# Search over biaxial strain in the (001) plane for a target volume per atom in Ge2SiN4 (Cc)

This search fixes the biaxial strain in the (001) plane for which Ge2SiN4 (Cc) reaches a volume per atom of 10.19 Å³, give or take 0.03 Å³. Calculations: PET-OMAD-S+D3(BJ), UPET 0.3.1. The setup allows runs at -2.4, -1.2, 0, +1.2 and +2.4 % and at no other settings.

We begin with 0 %, which yields 10.56 Å³. The value so far is too high. Since stretching a crystal usually gives it more volume, the next run moves to -1.2 %, which gives 10.38 Å³.

The linear estimate from the last two runs points to -2.5 %. We run at -2.4 %, the closest setting we have, and get 10.21 Å³. The value is close enough to 10.19 Å³, so the search closes after three runs.